### Finding a target formation energy among crystals that contain vanadium

We search 13 crystals that contain vanadium for a formation energy of -1.26 eV/atom, within 0.04 eV/atom, running PBE+D3(BJ) in the unnamed plane-wave code on a single candidate at each step. For all candidates, the mean atomic mass is available beforehand, as listed below.

```
candidate          mean atomic mass (u)
ZrHf2VSe8 (P-3m1)                 94.24
ZrHf2VS8 (P-3m1)                  62.97
VGaTe4 (P2/m)                    105.18
ZrHf2VTe8 (P-3m1)                126.66
VMoSe3S (P3m1)                    69.31
VBiSe4 (P-6m2)                    95.97
VBiSe4 (Cmcm)                     95.97
Nb3VS8 (Pmm2)                     48.84
VMoSeS3 (P3m1)                    53.67
VPtSe4 (P-3m1)                    93.65
V2W2Se7S (P3m1)                   87.87
ZrVS4 (P-3m1)                     45.07
VInSe2S2 (P3m1)                   64.64
```

Among crystals that contain vanadium, a higher mean atomic mass mostly goes with a higher formation energy, according to earlier results. The search uses this to choose among the candidates. The first candidate is VMoSeS3, with a formation energy of -0.93 eV/atom. This is too high, so the next candidate has a lower mean atomic mass: ZrVS4, at 45.07 u. It gives -1.24 eV/atom. The search therefore ends with this crystal as the one sought.